### Looking through crystals that contain arsenic for the right Fermi velocity

Here the task was to find, among 10 crystals that contain arsenic, a crystal with a Fermi velocity of 5.61 ×10⁵ m/s (tolerance 0.09 ×10⁵ m/s). We worked through them one by one with PBE+D3(BJ) calculations in VASP.

The table below gave the volume per atom for every candidate, taken from earlier calculations.

```
candidate        volume per atom (Å³)
NbAsI (P3m1)                     22.9
InBSbAs (R3m)                    20.9
GaSbAs2 (P-4m2)                  27.6
CdHgAsCl (P3m1)                  30.0
InAuAsI (P3m1)                   29.4
CdHgAsF (P-6m2)                  23.3
GePbAs2 (P3m1)                   29.8
GaSbAs2 (P3m1)                   27.8
InAuAsCl (P3m1)                  29.2
InAuAsBr (P3m1)                  30.2
```

Earlier work on crystals that contain arsenic had shown that a larger volume per atom mostly meant a lower Fermi velocity, so we chose accordingly.

Our first calculation was for CdHgAsF and gave a Fermi velocity of 5.87 ×10⁵ m/s.

With the result above the target, we chose GaSbAs2 (P-4m2), which had a larger volume per atom at 27.6 Å³, and got 5.57 ×10⁵ m/s.

So this was the crystal we had been looking for.